**Finding the share of Ni replaced by Pd that gives FeNi3 (Cu3Au type) a target density**

To find the share of Ni replaced by Pd that brings the density of FeNi3 (Cu3Au type) to 10.470 g/cm³ (within 0.100 g/cm³), I ran a series of PBEsol calculations with the unnamed code. The choice is limited to 0, 16.7, 66.7, 83.3 and 100 %, so any answer has to be one of those.

I started at 16.7 %, which gives 9.443 g/cm³. This falls short of the target. To find out which way to move, the next run is at 66.7 %, and it comes out at 10.498 g/cm³. That meets the target within the tolerance, and the search ends here. For exactly 10.470 g/cm³, interpolation between the runs gives about 65.4 %.